This memo tracks a search on BaSrZr2O6 (Amm2). The biaxial strain in the (001) plane is varied until the volume per atom is 15.58 Å³ within 0.06 Å³. All runs use SevenNet-l3i5 in SevenNet. Results can be obtained only for 0, +1.5, +3 and +4.5 %.

At 0 %, the first calculation gives 15.12 Å³. It is known that stretching a crystal usually gives it more volume. The value is too low, so +3 % is the next setting. It gives 15.68 Å³. Bracket: 0 % to +3 %. Next setting inside the bracket: +1.5 %. Result: 15.40 Å³. No setting meets the tolerance. The target 15.58 Å³ lies between the results for +1.5 % and +3 %, two neighbouring settings. Neither is close enough. The nearest is +3 %, with 15.68 Å³. A straight line between the two results reaches the target at about +2.5 %.